We want the pressure at which TaMoTe2S2 (P3m1) has a lattice parameter c of 12.676 Å. A deviation of up to 0.020 Å is acceptable. The calculations use rev-vdW-DF2 in VASP. Only the settings 0, 1, 2 and 3 GPa are open to us.

First run: at 0 GPa, the result is 13.038 Å. So far the value is too high. We know that pressure usually shortens the lattice parameters. The search therefore moves to 2 GPa. The result is 12.719 Å.

The value moved toward the target but did not reach it. We continue to 3 GPa, which gives 12.616 Å. No available setting meets the target of 12.676 Å. The neighbours 2 GPa and 3 GPa bracket it. Both results miss by more than the tolerance. The nearer one is 2 GPa, at 12.719 Å. Between the two, a straight line crosses the target near 2.4 GPa.